The question was which of 9 crystals with the cubic perovskite structure has a density of 4.021 g/cm³, within 0.200 g/cm³. We calculated the density for one candidate at a time with PBE in the unnamed code. The mean atomic mass was already known for every candidate and is listed below.

| candidate | mean atomic mass (u) |
|---|---|
| HgReO3 | 86.96 |
| CsPbI3 | 144.16 |
| SrNbO3 | 45.70 |
| ScAlO3 | 23.99 |
| YAlO3 | 32.78 |
| TiGeO3 | 33.70 |
| TaAgO3 | 67.36 |
| RbTaO3 | 62.88 |
| LaAlO3 | 42.78 |

Earlier results for crystals with the cubic perovskite structure showed that those with a higher mean atomic mass mostly have a higher density. This guided the choice of candidates.

The first candidate was LaAlO3, and its density came out as 6.409 g/cm³. The value was above the target. We moved to a lower mean atomic mass and took ScAlO3 (23.99 u), which gave 4.116 g/cm³. So this was the crystal in question, found after two runs.